Effect of biaxial strain in the (0001) plane on the strain normal to the plane of MoSnS4 (P-6m2)

At which biaxial strain in the (0001) plane does the strain normal to the plane of MoSnS4 (P-6m2) reach 0.6 %, within 0.1 %? Calculations with PBE+D3(BJ) in VASP 6.6.1 answer this. The data set covers -2, -1, +1 and +2 % and no other settings.

The first run, at +1 %, gives −0.3 %. So far the result is too low. We know that a crystal that is stretched in a plane usually gets thinner across it. This points to −1 %, which gives 0.4 %.

A linear estimate places the target at about −1.6 %. So the next run is at −2 %, which gives 0.7 %. This matches the target of 0.6 % within the tolerance. The search stops after three runs.